# Setting the electron affinity of AlN (single layer) by way of the share of Al replaced by Ga

The aim is to find the share of Al replaced by Ga at which AlN (single layer) has an electron affinity of 2.529 eV, to within 0.030 eV. The runs use r2SCAN in the unnamed plane-wave code. The available settings are 0, 25, 50, 75 and 100 %, and no others.

We start at 0 % and get 2.088 eV.
We started at the end of the range, and the result came out too low. That leaves settings on one side only. Next is 50 %, which gives 2.337 eV.
Drawing a straight line through the last two results gives roughly 89 %. The nearest setting we can use is 100 %, and it gives 2.775 eV.
The last two runs, joined by a straight line, point to about 72 %. So the next run is at 75 %, the nearest setting available, and it gives 2.530 eV.
Close enough to the target of 2.529 eV. The search ends after four runs.

For reference, the full set of runs in the order they were done:

```
share replaced (%)  electron affinity (eV)
0                                    2.088
50                                   2.337
100                                  2.775
75                                   2.530
```